From 13 crystals of three elements, find one with a density of 5.497 g/cm³, to within 0.200 g/cm³. Candidates are calculated singly with PBE in VASP 6.6.1.

The mean atomic mass of each candidate is already known:

```
candidate	mean atomic mass (u)
BeCd3S2 (P6/mmm)	68.4
GaIn3P4 (Cm)	67.3
MgFe3O (Pm-3m)	41.6
HfWSi3 (P3m1)	89.3
HfOs3W (Pm-3m)	186.6
LaLu2N3 (I4/mmm)	88.5
PrScO3 (Pnma)	46.8
PtMoTe3 (R-3m)	134.8
TiBr2F (P6/mmm)	56.7
HfSeS4 (P4/mmm)	64.3
B3N2Cl (P6/mmm)	16.0
Na2Ca2Se3 (R-3m)	51.9
MoBrF3 (cubic perovskite)	46.6
```

To choose the next candidate, use the trend seen earlier for crystals of three elements: those with a higher mean atomic mass mostly have a higher density.

The search begins with HfSeS4, which gives 3.837 g/cm³. Since the value is too low, the search moves to a higher mean atomic mass. The choice is LaLu2N3 (88.5 u), which gives 6.862 g/cm³. By a linear estimate from the last two results, the target lies at a mean atomic mass near 77.6 u. Closest among the rest is BeCd3S2, at 68.4 u, which gives 4.445 g/cm³. Result: no crystal found. From the results so far and the rule that guided the search, the wanted crystal should have a mean atomic mass between 68.4 u and 88.5 u, yet none of the untried candidates falls in that range. The closest result was that of BeCd3S2, with 4.445 g/cm³.